Here is our question. Which of 11 point defects in crystals that contain carbon has a change in volume per atom of 2.07 %, within 0.20 %? We calculate the change in volume per atom for one candidate at a time, using MACE-MPA-0 in MACE 0.3.16. Earlier calculations give the distance to the site's neighbours of each candidate. The table below lists these values.

```json
[
  {"candidate": "Ti2SnC", "crystal structure": "P6_3/mmc", "defect": "Sb-doped, +1.6% biaxial strain in the (0001) plane, cell of 32 atoms", "mean distance to neighbours (Å)": 3.08},
  {"candidate": "MoSiC2", "crystal structure": "P-4m2", "defect": "25% Cr", "mean distance to neighbours (Å)": 1.97},
  {"candidate": "TaC", "crystal structure": "I4/mmm", "defect": "N-doped, −2% biaxial strain in the (001) plane, cell of 32 atoms", "mean distance to neighbours (Å)": 2.25},
  {"candidate": "Ti2GaC", "crystal structure": "P6_3/mmc", "defect": "Cd-doped, cell of 32 atoms", "mean distance to neighbours (Å)": 3.00},
  {"candidate": "In2CO", "crystal structure": "R3m", "defect": "P-doped, cell of 28 atoms", "mean distance to neighbours (Å)": 2.49},
  {"candidate": "Ti8C5", "crystal structure": "R-3m", "defect": "5% P", "mean distance to neighbours (Å)": 2.31},
  {"candidate": "Si3C", "crystal structure": "Pm", "defect": "Al-doped, cell of 24 atoms", "mean distance to neighbours (Å)": 2.11},
  {"candidate": "Hf2CN", "crystal structure": "C2/m", "defect": "B-doped, cell of 32 atoms", "mean distance to neighbours (Å)": 2.32},
  {"candidate": "Ge5C3", "crystal structure": "P-43m", "defect": "16.7% N", "mean distance to neighbours (Å)": 2.10},
  {"candidate": "Si6SnC", "crystal structure": "R3m", "defect": "Al-doped, cell of 32 atoms", "mean distance to neighbours (Å)": 2.50},
  {"candidate": "Si5C", "crystal structure": "C2/m", "defect": "2.5% B", "mean distance to neighbours (Å)": 1.75}
]
```

Here is a useful pattern from earlier results. Among point defects in crystals that contain carbon, the change in volume per atom is mostly larger when the distance to the site's neighbours is larger. This guides the search.

First we calculate Ge5C3 with 16.7% N. The result is 1.04 %. This falls short of the target. Next we look for a larger distance to the site's neighbours. We take Ti8C5 with 5% P, whose distance to the site's neighbours is 2.31 Å. It yields 2.13 %. Here we have found the crystal we were looking for. No more candidates need checking.